## The effective hole mass as a criterion for choosing among crystals that contain calcium

We seek, among 10 crystals that contain calcium, a crystal whose effective hole mass is 1.5 mₑ, to within 0.1 mₑ. Candidates are calculated one after another with PBE in VASP. For each candidate, the band gap is already known from previous calculations. The table below shows these values.

| candidate | structure | band gap (eV) |
|---|---|---|
| SrCaBr2Cl2 | R3m | 4.6 |
| CaZrHfPbO6 | R3m | 3.6 |
| CaZrAl2O6 | R32 | 3.7 |
| CaZr2PbO6 | I-42m | 3.3 |
| Rb2CaSnBr6 | P4/mmm | 1.3 |
| Ca2TiSnO6 | R3m | 3.0 |
| SrCaHf2O6 | I-42m | 4.2 |
| Ca4S3O | Pm-3m | 2.2 |
| CaLi3MnAs3 | R-3 | 0.3 |
| CaZn2N2 | P-3m1 | 0.6 |

In earlier results for crystals that contain calcium, the band gap and the effective hole mass mostly rise together, so a larger band gap points to a larger effective hole mass. This rule informs the choice.

We begin with Ca2TiSnO6, which gives 1.3 mₑ. This is too low, so a crystal with a larger band gap comes next. It is CaZrHfPbO6, with a band gap of 3.6 eV, and it gives 1.7 mₑ. A straight line through the last two results puts the target at a band gap of about 3.3 eV. Among the remaining candidates, CaZr2PbO6 comes nearest with 3.3 eV, and it gives 1.4 mₑ. The result for CaZr2PbO6, 1.4 mₑ, meets the target. In total, three runs were needed.